**Finding the pressure at which Li2MnO3 (C2/m) reaches a target band gap**

The task is to find the pressure at which Li2MnO3 (C2/m) has a band gap of 1.406 eV, to within 0.004 eV. Calculations with LDA, performed in VASP, provide the answer. Each run must use one of the following settings: 0, 3, 6, 9 and 12 GPa.

A first calculation is made at 0 GPa. The result is 1.489 eV. An initial value above the target, obtained at the limit of the range, left settings on only one side to try. Next was 6 GPa: 1.458 eV.

The result approached the target but did not reach it. The next run, at 9 GPa, gives 1.432 eV. According to a straight line through the last two points, the target lies at roughly 12.0 GPa. At 12 GPa, the nearest available setting, the value is 1.404 eV. Since this is within the tolerance, the search is complete.